Matching a set electron affinity within a group of films that contain mercury

This search covers 11 films that contain mercury. The goal is an electron affinity of 4.4 eV, within 0.1 eV. Candidates are calculated one at a time with HSE06 in VASP 6.6.1. These calculations start from structures relaxed with r2SCAN.

We start from known values. The table shows the band gap of each candidate, taken from earlier calculations.

```
candidate         crystal structure    film  band gap (eV)
CdHgSeS(11-20)                 P3m1   6.4 Å           2.35
HgSe(110)               zinc blende   4.3 Å           1.88
CdHgTeS(11-20)                 P3m1   6.6 Å           2.15
ZnHgS2(10-10)                P6_3mc   6.8 Å           1.94
HgCdTe2(11-20)                  R3m   4.7 Å           2.28
Zn4HgTe5(11-20)                 R3m   8.7 Å           2.16
ZnHg2Te3(010)                  Imm2  20.6 Å           1.02
BeCdHgSe3(11-20)               P3m1   4.1 Å           2.91
ZnHgTeSe(11-20)                 R3m   8.6 Å           1.85
CdHg4S5(100)                   Imm2   4.2 Å           2.24
Ag2HgGeSe4(100)               I-42m   5.9 Å           1.95
```

Earlier data on films that contain mercury help here. In these, the electron affinity is mostly smaller where the band gap is larger. This tells us which candidate to try.

CdHgSeS(11-20) is calculated first. Its electron affinity is 4.0 eV. This is too low. So we pick a crystal with a smaller band gap: ZnHgTeSe(11-20), with 1.85 eV. It gives 3.9 eV. With ZnHgTeSe(11-20), the result moved in the wrong direction. The rule of thumb failed here. Other factors besides the band gap must matter. The search goes on. We are below the target. Next is ZnHg2Te3(010), with a smaller band gap of 1.02 eV. Its result is 4.3 eV. The result is close enough to the target. This crystal is the answer.